This part records a search among 9 films with (110) faces that contain arsenic for an ionisation energy of 4.945 eV, within 0.040 eV. Each candidate was calculated on its own with LDA in CP2K. From earlier calculations I already have the band gap of every candidate. They are listed here:

| candidate | crystal structure | film | band gap (eV) |
|---|---|---|---|
| In2SbAs(110) | I-42d | 13.4 Å | 0.520 |
| CdGeAs2(110) | I-42d | 12.6 Å | 0.616 |
| InAs(110) | zinc blende | 10.8 Å | 0.604 |
| ZnGeAs2(110) | – | 8 Å, As at the surface | 0.376 |
| ScAsO4(110) | I4_1/amd | 7.1 Å | 3.290 |
| Ga3AsN2(110) | Cmc2_1 | 10.3 Å | 1.196 |
| BAs(110) | zinc blende | 22.0 Å | 0.272 |
| Zn2Ge2As3P(110) | – | 8 Å, P at the surface | 0.454 |
| Mn2As2O7(110) | C2/m | 5.2 Å | 1.276 |

Earlier results show that, among films with (110) faces that contain arsenic, a larger band gap mostly goes with a higher ionisation energy. This guided which candidate I tried next. I started with Ga3AsN2(110), whose ionisation energy came out as 5.565 eV. To bring the value down, I turned to a crystal with a smaller band gap. That was CdGeAs2(110), at 0.616 eV, which gave 5.035 eV. From a linear estimate through the last two results, the target lies near a band gap of 0.518 eV. The closest remaining candidate is In2SbAs(110), at 0.520 eV. It gave 4.782 eV. That is too low, so I moved to a crystal with a larger band gap: InAs(110), at 0.604 eV. It gave 4.927 eV. That matches the target of 4.945 eV within the tolerance, which makes this crystal the one sought. The search took four runs.